Using LDA in SIESTA, we will calculate the ionisation energy of 8 sheets that contain chlorine one by one until we find one at 6.4 eV, allowing a deviation of 0.1 eV. As a preparation step, all crystal structures were relaxed with PBE+D3(BJ).

Since the band gap of each candidate was calculated earlier, we can list it right away:

| candidate | form | band gap (eV) |
|---|---|---|
| Zr2TiSnN4Cl4 | single layer | 1.29 |
| ZrCl2 | single layer | 0.99 |
| Li2ReCl6 | 2 layers | 0.67 |
| Re3Se4Cl | 2 layers | 1.10 |
| MgZnCl4 | single layer | 5.00 |
| CuTe2Cl | 2 layers | 0.65 |
| NbS2Cl2 | single layer | 1.57 |
| Re3S4Cl | 2 layers | 1.31 |

For sheets that contain chlorine, earlier results show a common pattern: when the band gap is larger, the ionisation energy is mostly higher as well. Let's use that to pick candidates.

First on the list is Re3S4Cl, which gives an ionisation energy of 6.8 eV. That is too high, so next is a crystal with a smaller band gap: Li2ReCl6, at 0.67 eV. It gives 6.4 eV. This crystal matches the target, which ends the search after two runs.